The problem is to find the share of Y replaced by Hf at which the Young's modulus of YB2 (P6/mmm) reaches 441 GPa, within 10 GPa. Calculations with PBEsol in the unnamed code are used to answer it. Only the settings 0, 33.3, 66.7 and 100 % may be used for runs. Intermediate values are not accessible.

We begin at 0 %, which yields 366 GPa. The first run was placed at one end of the range of settings, and its result came out too low. Only settings on one side are left to try, so the search moves to 66.7 %, which gives 508 GPa. A straight line through the last two runs reaches the target at about 35 %. The nearest available setting is 33.3 %, which gives 434 GPa. This lies within the tolerance of the target, and the search ends here after three runs.